# Searching crystals with the cubic perovskite structure for a target band gap

Search over 10 crystals with the cubic perovskite structure for a band gap of 1.660 eV within 0.100 eV. Method: HSE06 in VASP, one candidate per run. The crystal structures were relaxed beforehand with r2SCAN.

Each candidate's mean atomic mass is known beforehand and given below.

```
candidate  mean atomic mass (u)
SrZrO3                     45.4
BaCuF3                     51.6
BaZrO3                     55.3
CsSnCl3                    71.6
PbTiO3                     60.6
CaTiO3                     27.2
CaZrO3                     35.9
KTaO3                      53.6
CsPbCl3                    89.3
NbPbO3                     69.6
```

The choice is guided by earlier results for crystals with the cubic perovskite structure: a higher mean atomic mass mostly means a smaller band gap.

For NbPbO3, tried first, the band gap comes out at 0.000 eV. Too low, hence BaCuF3, with mean atomic mass 51.6 u, which is lower. It gives 1.699 eV. The result meets 1.660 eV within the tolerance, and this crystal is the one looked for.